### Finding the pressure that gives Hf5NbCN5 (P3m1) a wanted volume per atom

Using PBE in Quantum ESPRESSO 7.5, we look for the pressure at which the volume per atom of Hf5NbCN5 (P3m1) comes to 11.64 Å³, with a tolerance of 0.03 Å³. We can only run the calculations at 0, 4, 8 and 16 GPa.

The search starts at 0 GPa, where the result is 11.71 Å³. So far the result is too high. We know that pressure lowers the volume per atom. This points to 8 GPa, which yields 11.39 Å³.

The runs at 0 GPa and 8 GPa fall on opposite sides of the target. We try 4 GPa in between and get 11.54 Å³. Settings 0 GPa and 4 GPa sit next to each other, and their results enclose 11.64 Å³. Neither one is close enough, so the search ends without a match. The nearest result comes from 0 GPa (11.71 Å³). Interpolating linearly between them gives about 1.6 GPa.

To keep track of the steps, the table below sets out every run in the order in which it happens.

```
pressure (GPa)  volume per atom (Å³)
0                              11.71
8                              11.39
4                              11.54
```